To find which of 9 crystals of three elements has a formation energy of −0.625 eV/atom within 0.070 eV/atom, I calculated the formation energy for one candidate at a time with N12 in VASP.

For each candidate, the volume per atom is known from earlier work. The table lists them.

```
candidate         structure  volume per atom (Å³)
As2SeO2              I4/mmm                  13.8
InNi3Sn2             P6/mmm                  16.7
BeCu3O4               P-43m                   9.8
Ca3Nb2O8               C2/m                  14.3
Hg2SeS                I-42d                  27.6
BaGeO3     cubic perovskite                  11.8
Al5CoRu4             P4/mmm                  12.8
CuInS2                I-42d                  20.8
Pb2SO                  Pmma                  21.3
```

A rule of thumb from earlier work on crystals of three elements: where the volume per atom is larger, the formation energy is mostly higher. This guides the choice here.

1. For As2SeO2, the first one tried, the formation energy is −0.475 eV/atom.
2. The result is above the target, so I moved to a crystal with a smaller volume per atom, namely Al5CoRu4 (12.8 Å³). That gives −0.663 eV/atom.

So this crystal is the one, found after two runs.